### Search among crystals of space group I4/mmm that contain copper for a specified density of states near the Fermi level

Among 8 crystals of space group I4/mmm that contain copper, a crystal with a density of states near the Fermi level of 0.318 states/eV per atom ± 0.030 states/eV per atom is sought. Candidates are calculated one after another using Quantum ESPRESSO 7.5 at the LDA level. The geometries were taken from an earlier relaxation with PBEsol. The table below lists the candidates together with their mean atomic mass, which is available beforehand.

| candidate | mean atomic mass (u) |
|---|---|
| Cu2PtRh | 106.3 |
| Al4Cu | 34.3 |
| Cu2Pt | 107.4 |
| BaCu2As2 | 82.9 |
| ScCu2 | 57.3 |
| Ni3Cu4 | 61.5 |
| Al2Cu | 39.2 |
| Co2NiCu | 60.0 |

Earlier results for crystals of space group I4/mmm that contain copper show that those with a higher mean atomic mass mostly have a higher density of states near the Fermi level. This is used to guide the choice of candidates.

1. The search begins with BaCu2As2, giving 0.456 states/eV per atom.
2. To bring the value down, the search moved to a lower mean atomic mass: Ni3Cu4, with 61.5 u, gave 0.897 states/eV per atom.
3. The result for Ni3Cu4 moved away from the target, contrary to the rule of thumb, so the mean atomic mass is evidently not the only factor. The search continues. Since the value was above the target, Al4Cu was tried next, with a lower mean atomic mass of 34.3 u. The result was 0.339 states/eV per atom.

The result lies within the tolerance, and the crystal is taken as the one that was looked for.